The film height of PdPtS4 (single layer) depends on the biaxial strain in its plane. Using PBEsol in GPAW 26.7.0, we search for the setting that brings it to 2.56 Å, within 0.01 Å. The setup permits calculations at -3, -1.5, 0, +1.5 and +3 %, and no other values can be chosen.

A first calculation is made at −3 %. The result is 2.58 Å. An initial value above the target, obtained at the limit of the range, left settings on only one side to try. Next was −1.5 %: 2.52 Å. The results for the neighbouring settings −3 % and −1.5 % enclose the target of 2.56 Å, but both miss the tolerance. Of the two, −3 % is closer, at 2.58 Å. A linear fit between them suggests that the target would be met at about −2.5 %.